### Finding the pressure that gives Cs2SnI5Cl (I4mm) the wanted lattice parameter c

The question was at which pressure the lattice parameter c of Cs2SnI5Cl (I4mm) comes to 10.8013 Å, within 0.0500 Å. I answered it by calculations with PBE in VASP 6.6.1. Only the settings 0, 1, 2 and 4 GPa can be run, and no values in between.

The first run, at 0 GPa, gave 11.8269 Å. It is known that pressure usually shortens the lattice parameters. As the value was too high, the next run used 2 GPa, and the result was 11.1848 Å. A linear estimate based on the last two runs gives about 3.2 GPa, so I took the nearest available setting, 4 GPa. It gave 10.8267 Å. With this result the target is met within the tolerance, after three runs.